r2SCAN calculations in the unnamed plane-wave code, one candidate at a time, are used to find which of 12 crystals that contain molybdenum reaches a mean nearest-neighbour distance of 2.540 Å within 0.030 Å. Already known for all candidates is the mean atomic mass, shown below.

```
candidate   structure  mean atomic mass (u)
TiMoSi2Ge2       F222                  57.5
TiW2MoO8           Cm                  53.3
WMoB8            Pmmm                  36.6
VMo3             Immm                  84.7
CoMo2S4          C2/m                  54.2
CsScMo2O8       P-3m1                  41.5
WMo2TeO12          P4                  43.5
Ti6NbCu4Mo       Pmmm                  60.9
HfTi2MoSi4         Pm                  60.3
TaPt2Mo5        P-4m2                 131.4
HfMoSi           Ima2                 100.8
PtIrWMo          Pmmm                 166.8
```

The choice is guided by earlier results for crystals that contain molybdenum: those with a higher mean atomic mass mostly have a larger mean nearest-neighbour distance.

The calculation begins with TiW2MoO8 and yields 1.943 Å. Since the value lies below the target, we turn to TaPt2Mo5, whose mean atomic mass is higher at 131.4 u. It gives 2.559 Å. This is the crystal sought, found after two runs.